Among 9 crystals that contain praseodymium, one with a mean nearest-neighbour distance of 1.982 Å, within 0.050 Å, is wanted. Calculations with PET-OMat-S in UPET treat one candidate at a time. We know the mean atomic mass of all candidates beforehand. It is given in the table.

| candidate | structure | mean atomic mass (u) |
|---|---|---|
| Pr2SnPb2 | P4/mbm | 163 |
| PrTl3 | Cu3Au type | 189 |
| PrPtSn | P-62m | 152 |
| Pr2MgSnO6 | P4/mmm | 52 |
| PrCd3 | R-3m | 120 |
| PrCuO2 | R-3m | 59 |
| PrVSO2 | P4/mmm | 51 |
| Pr3BePSe4 | P-43m | 87 |
| PrH3O3 | P6_3/m | 27 |

The choice is guided by a trend seen in earlier results for crystals that contain praseodymium. In these, the mean nearest-neighbour distance is mostly larger where the mean atomic mass is higher.

We begin with PrCd3, which gives 3.187 Å. This is too high, so a crystal with a lower mean atomic mass comes next. It is PrH3O3, with a mean atomic mass of 27 u, and it gives 1.196 Å. The straight line through the previous two results points to a mean atomic mass of about 64 u. The nearest candidate left is PrCuO2, whose mean atomic mass is 59 u. The result is 1.969 Å. The tolerance is satisfied. The search ends with this crystal.